Finding a crystal with a chosen mean nearest-neighbour distance among crystals of space group C2/m

Which of 16 crystals of space group C2/m has a mean nearest-neighbour distance of 1.985 Å, to within 0.050 Å? We calculate the mean nearest-neighbour distance for one candidate at a time, using LDA in CP2K 2026.2. The mean atomic mass is already known for every candidate and is listed in the table below.

```
candidate	mean atomic mass (u)
BiI	167.94
SiGe2Sn3N6	51.13
MnAsTe3	102.53
Si4Ge	36.99
Ge6Te2Se3S	80.00
Cd2TeSe	107.85
MnPTe3	93.74
Ga2O3	37.49
Zn2Si2Te3S3	66.59
MnSbTe3	111.90
AgInTe2	119.47
YScIn2N4	52.44
GePb3	173.56
As2Te2Se	96.80
ScIn3Cu4O8	48.22
AlInCu2O4	41.61
```

Earlier results for crystals of space group C2/m show that those with a higher mean atomic mass mostly have a larger mean nearest-neighbour distance, and we use this to guide the choice among the candidates.

1. We start with AlInCu2O4, for which the calculation gives 1.877 Å.
2. This is too low, so we turn to a crystal with a higher mean atomic mass: SiGe2Sn3N6, whose mean atomic mass is 51.13 u. It gives 1.973 Å.

The result meets the condition, so this is the crystal sought, found after two runs.